Take MgSiAs2 (I-42d). Which biaxial strain in the (001) plane gives it an in-plane stress of 1.735 GPa, to within 0.200 GPa? We'll find out by running PBEsol in VASP. We can't pick any setting we like. We can run at -3, -1.5, +1.5 and +3 %, and only there.

At -1.5 %, the result is -1.000 GPa. That's our starting point. So far the value is too low. We know that more stretching needs more tensile stress. So the next setting is +1.5 %. It gives 0.872 GPa. Put a straight line through those two points. The target sits at roughly +2.9 %. We run +3 %, the nearest setting, and get 1.642 GPa. That is close enough to 1.735 GPa. The search is done after three runs.